**A target density of states near the Fermi level and where to find it among crystals of space group C2/m that contain ruthenium**

Here 8 crystals of space group C2/m that contain ruthenium are checked one at a time for a density of states near the Fermi level of 1.5 states/eV per atom, to within 0.1 states/eV per atom, using PBEsol in SIESTA.

Here is the volume per atom of each candidate, from earlier calculations.

| candidate | volume per atom (Å³) |
|---|---|
| CuRu | 12.57 |
| Al6CuRu2 | 13.84 |
| Co2CuRu | 11.45 |
| RuSe4 | 21.18 |
| FeRuBi2O6 | 12.12 |
| NiRuMo | 13.12 |
| FeRuSb2O6 | 12.15 |
| RhRu5 | 13.45 |

Earlier results for crystals of space group C2/m that contain ruthenium show that those with a larger volume per atom mostly have a lower density of states near the Fermi level. We use this to choose the next candidate.

First up is RhRu5, with a density of states near the Fermi level of 1.0 states/eV per atom.

Since the result is too low, we turn to Co2CuRu, which has a smaller volume per atom (11.45 Å³). It gives 1.5 states/eV per atom.

Found it after two runs. The search ends.